Using r2SCAN+D3(BJ) in the unnamed code, we searched for the pressure at which the volume per atom of SiS2 (P2_1/c) came to 19.813 Å³, within 0.200 Å³. Because runs were possible at 0, 2, 4 and 8 GPa only, the search was restricted to this set of settings.

The first run, at 2 GPa, gave 20.942 Å³. At this point the value was too high. From physics, pressure lowers the volume per atom. Following this, 4 GPa was run next and gave 19.817 Å³. The result was within the tolerance, and the search ended here after two runs.